Calculations with PBE in VASP are run on 8 crystals that contain silicon in turn. The aim is a volume per atom of 22.8 Å³. The tolerance is 0.6 Å³.

The table below gives the known mean atomic mass of each candidate.

<table>
<tr><th>candidate</th><th>structure</th><th>mean atomic mass (u)</th></tr>
<tr><td>SiGeS3</td><td>Amm2</td><td>39</td></tr>
<tr><td>Si2N</td><td>C222</td><td>23</td></tr>
<tr><td>ZrSi7</td><td>P-43m</td><td>36</td></tr>
<tr><td>Si2Ge3</td><td>Fd-3m</td><td>55</td></tr>
<tr><td>HfSi3</td><td>ReO3 type</td><td>66</td></tr>
<tr><td>NbSi3</td><td>Cu3Au type</td><td>44</td></tr>
<tr><td>Si3B4</td><td>P6_3/m</td><td>18</td></tr>
<tr><td>Si2N</td><td>antifluorite</td><td>23</td></tr>
</table>

The choice of candidates is guided by earlier results for crystals that contain silicon. In these, the volume per atom is mostly larger when the mean atomic mass is higher.

HfSi3 is calculated first. It gives 33.3 Å³. The result lies above the target. The search moves to a lower mean atomic mass. The next candidate is SiGeS3, with 39 u. It yields 28.7 Å³. The value is too high. Si2N (antifluorite) is calculated next, because its mean atomic mass of 23 u is lower. The result is 13.3 Å³. A linear estimate from the last two results points to a mean atomic mass of about 33 u. The closest remaining candidate is ZrSi7, with 36 u. Its result is 22.6 Å³. This crystal is the one that was looked for. The search ends here.